### Choosing the strain along [0001] under uniaxial stress that gives MgSiO3 (R-3) a wanted uniaxial stress

This search concerns MgSiO3 (R-3) and its uniaxial stress. The target is -7.19 GPa, with a tolerance of 0.70 GPa. The setting to vary is the strain along [0001] under uniaxial stress, and the runs use PBEsol in VASP. Calculations are available only at -2, -1, +1 and +2 %.

We begin with a run at +1 %. This gives 3.25 GPa. The last value was too high. It is known that more stretching needs more tensile stress. We therefore try -1 %. With this setting the result is -3.35 GPa. A straight line through the two latest runs suggests about -2.2 %. The run is made at -2 %, the closest available setting. It gives -6.78 GPa. The result falls inside the tolerance. The search is complete.